### Screening crystals that contain tellurium for a given maximum zone-centre phonon frequency without LO shift

I search 10 crystals that contain tellurium for a maximum zone-centre phonon frequency without LO shift of 185 cm⁻¹ ± 8 cm⁻¹, calculating one candidate after another with r2SCAN+rVV10 in the unnamed plane-wave code. Below, I list the known mean atomic mass of every candidate.

| candidate | structure | mean atomic mass (u) |
|---|---|---|
| Sc3SbTe3Se3 | Pm | 88 |
| GeSb2Te4 | R3m | 118 |
| Sc4GeTe7 | P-3m1 | 95 |
| Sr2Bi2Te5 | P-3m1 | 137 |
| V2TeSe2S | P3m1 | 70 |
| Ge3SnTe2Se2 | Pm | 94 |
| GeSb4Te7 | P-3m1 | 121 |
| AlSiTe3 | P-31m | 88 |
| BiSb3Te2Se4 | Cm | 115 |
| GeBi4Te7 | P-3m1 | 150 |

For crystals that contain tellurium, earlier results show mean atomic mass and maximum zone-centre phonon frequency without LO shift mostly moving in opposite directions: a higher mean atomic mass usually means a lower maximum zone-centre phonon frequency without LO shift. I pick candidates accordingly. First, Sc3SbTe3Se3: 269 cm⁻¹. Too high. I pick BiSb3Te2Se4, with a higher mean atomic mass of 115 u, and get 188 cm⁻¹. That puts it within the tolerance of the target, so this is the crystal sought, found after two runs.